# A survey of films that contain niobium for a target work function

To identify, among 14 films that contain niobium, a crystal with a work function of 4.8 eV to within 0.1 eV, PBE calculations in Quantum ESPRESSO are carried out for one candidate after another.

For each candidate the mean nearest-neighbour distance has been computed before, and the results are set out here.

```
candidate          crystal structure                    film  mean nearest-neighbour distance (Å)
NbInC2(0001)                       –  9 Å, In at the surface                                2.156
Nb3CN2(010)                     Immm                   4.4 Å                                2.154
NbMo(100)                       Cmmm                   4.8 Å                                2.671
NbVCN(11-20)                    P3m1                   5.8 Å                                1.998
NbSi2(0001)                   P6_422                  11.0 Å                                2.591
NbWSi4(010)                     Cmmm                  12.1 Å                                2.572
TiNb(0001)                         –  9 Å, Nb at the surface                                2.911
NbWCN(11-20)                    P3m1                   7.4 Å                                2.119
NbO2(100)                       C2/m                   6.2 Å                                1.919
TaNbCN(010)                       Cm                   4.5 Å                                2.096
NbAlRu2(110)                 Heusler                   6.6 Å                                2.609
TaNbC2(100)                     C2/m                   9.0 Å                                2.139
TiNbGe4(110)                    F222                   6.6 Å                                2.560
Ti3NbAl2C2(11-20)               P3m1                   4.6 Å                                2.223
```

For films that contain niobium, previous results indicate that the work function tends to be larger when the mean nearest-neighbour distance is larger. This tendency informs which candidate is tried.

The calculation for Nb3CN2(010), the first candidate, yields 3.2 eV. Being too low, the result points towards a larger mean nearest-neighbour distance. The choice falls on TiNb(0001) (2.911 Å), which gives 4.8 eV. The result agrees with the target of 4.8 eV to within the tolerance, so this crystal is the one required.